For RuMoN2 (R-3m), we search for the pressure that yields a density of 9.703 g/cm³, allowing a deviation of 0.010 g/cm³. Each trial is a calculation with r2SCAN in GPAW 26.7.0. For this question we are restricted to runs at 0, 2, 4, 6 and 8 GPa.

The first run, at 0 GPa, gives 9.482 g/cm³. The result up to this point is too low. It is known that pressure raises the density, so the setting has to be shifted accordingly, and with 2 GPa the calculation gives 9.539 g/cm³. Drawing a straight line through the two latest results, we expect the target near 7.8 GPa. We therefore run at 8 GPa, the closest setting available, and obtain 9.704 g/cm³. That is within the tolerance around the target of 9.703 g/cm³, which brings the search to an end.